The target is a volume per atom of 24.11 Å³ for MgAgSb (half-Heusler). A deviation of up to 0.02 Å³ is acceptable. We change the biaxial strain in the (001) plane and calculate with MACE-MPA-0 in MACE 0.3.16. Only the following settings can be chosen for a run: -1.2, 0, +1.2 and +2.4 %.

The first run is at -1.2 %. It gives 23.62 Å³. The current value is too low. Here the physics helps, since stretching a crystal usually gives it more volume. The next setting is therefore 0 %. It gives 23.76 Å³. From the last two runs, a linear estimate gives about +3.0 %. The nearest available setting is +2.4 %. It yields 24.10 Å³. This result is within the tolerance. No more runs are needed.